Control of uniaxial stress in Ti (P6/mmm) by strain along [1-100] under uniaxial stress

At which strain along [1-100] under uniaxial stress does the uniaxial stress of Ti (P6/mmm) come to 1.8 GPa, within 0.2 GPa? Calculations with r2SCAN, performed in the unnamed code, are used to answer this. Only the following settings can be evaluated: -1, -0.5, +0.5 and +1 %.

The first run, at −1 %, gives −1.8 GPa. At this stage the result is too low. It is known that more stretching needs more tensile stress. The search therefore moves to −0.5 %, where the value is −0.9 GPa. Drawing a straight line through the two most recent results gives an estimate of about +1.00 %. At +1 %, the nearest setting available, the value is 1.7 GPa. This is within the tolerance of the target, and the search ends.

A summary of the runs, arranged in the order in which they were made, is given in the following table.

| strain (%) | uniaxial stress (GPa) |
|---|---|
| −1 | −1.8 |
| −0.5 | −0.9 |
| 1 | 1.7 |